Which of 12 crystals that contain indium has a formation energy of -0.2228 eV/atom, within 0.0500 eV/atom? Candidates are calculated one by one, using r2SCAN+D4 in the unnamed code.

The table below lists the volume per atom of every candidate, as obtained in earlier calculations.

```
candidate           volume per atom (Å³)
Be2InCuS4 (I-42m)                  17.42
BeInN (P2_1/c)                     13.21
Ga3InTe4 (P3m1)                    31.92
AlGa4InP6 (R3)                     20.92
In4Sb3As (P-43m)                   33.15
La2AlInO6 (R-3)                    12.36
Ga3InSe2S2 (P3m1)                  24.38
GaIn3As4 (Pmm2)                    26.67
In5SbAsP3 (R3m)                    27.79
In2O3 (P-4m2)                      13.96
InCuSe2 (P6_3/mmc)                 26.05
Ga3InSe4 (P2_1/m)                  25.95
```

The selection draws on earlier results for crystals that contain indium, in which a larger volume per atom has mostly been accompanied by a higher formation energy.

The first calculation, for BeInN, yields -0.5015 eV/atom. This is below the target, so a crystal with a larger volume per atom was chosen next: Be2InCuS4, whose volume per atom is 17.42 Å³. It gives -0.9513 eV/atom. The result for Be2InCuS4 does not follow the trend with volume per atom, so the volume per atom is clearly not all that counts. Next comes Ga3InSe2S2, chosen for its larger volume per atom of 24.38 Å³ because the last result was too low, and it yields -0.7207 eV/atom. The value falls short of the target. We therefore moved to In5SbAsP3, whose volume per atom is larger at 27.79 Å³, and obtained -0.3011 eV/atom. This is below the target, so a crystal with a larger volume per atom was chosen next: Ga3InTe4, whose volume per atom is 31.92 Å³. It gives -0.4137 eV/atom. The result for Ga3InTe4 moved away from the target, contrary to the rule of thumb, so the volume per atom is not the only factor at work. Next comes In4Sb3As, chosen for its larger volume per atom of 33.15 Å³ because the last result was too low, and it yields -0.2412 eV/atom. This crystal meets the requirement, and no further candidates need checking.